# The density of GaAs (zinc blende) as a function of pressure: work so far

The question for GaAs (zinc blende) is at which pressure its density reaches 6.4 g/cm³, within 0.1 g/cm³. We answer it with r2SCAN calculations in the unnamed plane-wave code. Only the settings 0, 2.1, 4.5 and 22.5 GPa are available for runs.

A first run at 0 GPa yields 5.3 g/cm³.
Our current value was too low. Physics helps here: pressure raises the density. That fixes the side of the next setting, 4.5 GPa, and the run there gave 5.6 g/cm³.
A linear estimate from the two most recent runs gives about 16.5 GPa. The nearest available setting is 22.5 GPa, which yields 6.4 g/cm³.
This lies close enough to the target value of 6.4 g/cm³, so no further runs are needed.